The formation energy of crystals of space group Cm that contain oxygen and the search for a match

This search runs through 13 crystals of space group Cm that contain oxygen, one calculation at a time, until one has a formation energy of −1.429 eV/atom, within 0.040 eV/atom. All calculations use PBE+D3 in CP2K 2026.2.

Previous calculations have established the mean nearest-neighbour distance of every candidate. These values are collected in the following table.

<table>
<tr><th>candidate</th><th>mean nearest-neighbour distance (Å)</th></tr>
<tr><td>AlGaIn2O6</td><td>1.94</td></tr>
<tr><td>MgZn2Cd3O6</td><td>2.05</td></tr>
<tr><td>MgZn5O6</td><td>1.99</td></tr>
<tr><td>MgCd5O6</td><td>2.15</td></tr>
<tr><td>MgZn3Cd2O6</td><td>2.03</td></tr>
<tr><td>Zn3CdHg2O6</td><td>2.06</td></tr>
<tr><td>AlGa3O6</td><td>1.88</td></tr>
<tr><td>ZnCdSn2O6</td><td>2.05</td></tr>
<tr><td>Zn4B3SbO10</td><td>1.59</td></tr>
<tr><td>LuGa3O6</td><td>1.91</td></tr>
<tr><td>MgZnO2</td><td>1.99</td></tr>
<tr><td>LuAlGaInO6</td><td>1.94</td></tr>
<tr><td>Ca4B3SbO10</td><td>1.67</td></tr>
</table>

In earlier results for crystals of space group Cm that contain oxygen, the mean nearest-neighbour distance and the formation energy have mostly risen together, so that a larger mean nearest-neighbour distance meant a higher formation energy. The search follows this trend.

We start with Ca4B3SbO10. Its formation energy is −2.664 eV/atom. To bring the value up toward the target, we take MgZn2Cd3O6, with a larger mean nearest-neighbour distance of 2.05 Å. Its result is −1.417 eV/atom. That result lies within the tolerance, which makes this crystal the one being sought. The search ends after two runs.